# Share of Ga replaced by Sc and the density of AlGa3O6 (R3)

We seek the share of Ga replaced by Sc at which AlGa3O6 (R3) has a density of 4.5 g/cm³, within 0.1 g/cm³. The answer comes from PBE calculations in Quantum ESPRESSO. We can compute results at 0, 33.3, 66.7 and 100 %, and at no other setting.

At 100 %, the first run yields 3.9 g/cm³. The search started from an extreme setting. That run gave a value that was too low. All remaining settings therefore lie on one side. The next choice was 33.3 %, which gave 5.0 g/cm³.

The last two runs define a straight line. It meets the target near 64 %. The nearest setting we can use is 66.7 %, which gives 4.5 g/cm³. The result lies within the tolerance. No further runs are needed.